For AlGaInN3 (P3m1), the biaxial strain in the (0001) plane is varied until the band gap reaches 0.551 eV within 0.007 eV. Each run is a PBEsol calculation in VASP 6.6.1. No values are stored for settings other than 0, +0.75, +1.5 and +2.25 %.

At 0 %, the starting run gives 0.498 eV. A first run at the edge of the range gave a value that was too low. Because settings remain on one side only, +0.75 % is tried next. It gives 0.552 eV.

Since this lies within the tolerance of the target, no further runs are needed. Between the runs, an interpolation places exactly 0.551 eV at about +0.736 %.